The question addressed here is which of 16 crystals that contain calcium reaches a band gap of 6.46 eV, allowing a deviation of 0.20 eV. Candidates were calculated singly with PBE in FLEUR MaX-R8.1. Structural relaxation was carried out beforehand with PBEsol, and the resulting structures were used without further change. The table below lists the mean atomic mass of each candidate, which is already known.

```
candidate           mean atomic mass (u)
Ca2GaSb (Amm2)                     67.91
Ca2CdSb (Amm2)                     78.58
Sr3CaS4 (Pm-3m)                    53.90
CaMgF4 (P4/mmm)                    23.40
BaCaTi2O6 (P4/mmm)                 36.91
CaHoPd2 (Heusler)                 104.46
Ca4S3O (Pm-3m)                     34.06
CaTiO3 (P4mm)                      27.19
CaBrF (P4/nmm)                     46.33
CaPt5 (P6/mmm)                    169.25
Ca2OsH6 (Fm-3m)                    30.71
CaTaFe4 (F-43m)                    74.07
CaYScTe2Se2 (P2/m)                 83.87
CaInAs (P6_3/mmc)                  76.61
Ca2ZrPbO6 (Fm-3m)                  47.46
Ca3BiN (Pm-3m)                     68.64
```

Earlier results for crystals that contain calcium show that those with a higher mean atomic mass mostly have a smaller band gap. This tendency guides the choice of the next candidate.

The value obtained for Ca2CdSb, the starting candidate, is 0.00 eV. As the result falls short of the target, the search moves to a lower mean atomic mass. The next candidate, CaMgF4 (23.40 u), yields 6.39 eV. This crystal meets the target within the tolerance and is the one sought.